**Selecting from crystals that contain lanthanum a crystal of given formation energy**

To identify, among 11 crystals that contain lanthanum, a crystal with a formation energy of -2.94 eV/atom to within 0.10 eV/atom, r2SCAN calculations in VASP are carried out for one candidate after another.

The mean atomic mass is already known for every candidate and is listed in the following table.

| candidate | mean atomic mass (u) |
|---|---|
| LaAl2BiO6 (Imm2) | 50 |
| LaAlO3 (P6_3/mmc) | 43 |
| La3TiBi2O9 (Cmmm) | 68 |
| Ca3LaGe8 (P-4m2) | 70 |
| La3Al (Cu3Au type) | 111 |
| LaNi3B2 (P6/mmm) | 56 |
| La3Ge2N3O4 (I-4m2) | 56 |
| LaPtGe (I4_1md) | 136 |
| LaLuBiAs (R3m) | 149 |
| LaYTi2O6 (P4/mmm) | 42 |
| NaLaZr2O6 (Imm2) | 44 |

Earlier results for crystals that contain lanthanum show that those with a higher mean atomic mass mostly have a higher formation energy, and this guides the choice of candidate.

The first candidate is LaYTi2O6, whose formation energy comes out at -3.41 eV/atom. This is too low, so a crystal with a higher mean atomic mass is taken next: LaNi3B2, whose mean atomic mass is 56 u. It gives -0.32 eV/atom. A linear estimate places the target at a mean atomic mass of about 44 u, and the remaining candidate nearest to it is NaLaZr2O6, whose mean atomic mass is 44 u. Its result is -3.51 eV/atom. The next candidate, LaAl2BiO6, has a higher mean atomic mass, namely 50 u, since the last result was too low. Its value is -2.99 eV/atom. As the value lies within the tolerance of the target, this crystal is the one sought, found after four runs.